**Finding the pressure that gives Cu3Pt (Cu3Au type) a chosen mean nearest-neighbour distance**

The question here is which pressure brings the mean nearest-neighbour distance of Cu3Pt (Cu3Au type) to 2.6328 Å, with a tolerance of 0.0030 Å. The runs were done with MACE-MPA-0 in MACE. The set of possible settings is limited to 0, 2.5, 5 and 7.5 GPa.

At 2.5 GPa, the first result is 2.6244 Å.

Our value is too low. It is known that pressure usually brings the atoms closer together. Following that, we try 0 GPa and obtain 2.6380 Å.

Neither 0 GPa nor 2.5 GPa gives a result within the tolerance, although the target of 2.6328 Å lies between them and no setting lies between the two. Of these, 0 GPa is closest, with 2.6380 Å. Drawing a straight line between the two results, the target would be reached at about 1.0 GPa.